This experiment searches 9 crystals that contain indium for a bulk modulus of 75.1 GPa, with a tolerance of 3.0 GPa. The bulk modulus of each candidate is obtained separately with PET-OMAD-S in UPET. The formation energy of each candidate is known from earlier calculations and is listed below.

| candidate | structure | formation energy (eV/atom) |
|---|---|---|
| Al2Ga3InN6 | P3m1 | -0.7516 |
| Al7InSb7As | Cm | -0.1390 |
| AlIn4BAs6 | P3m1 | -0.0181 |
| GaInS3 | P6_3/mmc | -0.5180 |
| Al3InSb2As2 | P-4m2 | -0.2013 |
| Mg2AlIn3S8 | R-3m | -0.9377 |
| LuInN2 | P4/mmm | -0.7099 |
| AlIn2Sb3 | I-4m2 | -0.0821 |
| AlIn2Sb3 | P3m1 | -0.0767 |

Among crystals that contain indium, earlier calculations indicate that a higher formation energy usually goes with a lower bulk modulus, and the search is guided accordingly.

LuInN2 is calculated first, giving a bulk modulus of 133.3 GPa. Above target. Next: Al3InSb2As2, higher formation energy (-0.2013 eV/atom). Result: 53.8 GPa. This is too low, so a crystal with a lower formation energy is taken next: GaInS3, with -0.5180 eV/atom. It gives 76.3 GPa. The result matches the target of 75.1 GPa, so this crystal is the one looked for, found after three runs.